For Al4CoCu2Ir (P4mm), the biaxial strain in the (001) plane was sought at which the strain normal to the plane equalled -2.750 % to within 0.400 %. The runs used PBEsol in VASP 6.6.1. The set of settings at which runs could be made was restricted to -2.4, -1.2, +1.2 and +2.4 %.

A first calculation was made at -2.4 %. The result was 4.278 %. The run left the value too high. As a crystal that is stretched in a plane usually gets thinner across it, the setting was moved to +1.2 %, and the result was -1.679 %. From the last two runs, a linear estimate placed the target near +1.8 %. The nearest available setting, +2.4 %, gave -2.826 %. The result lay close enough to the target of -2.750 %, so the search stopped here.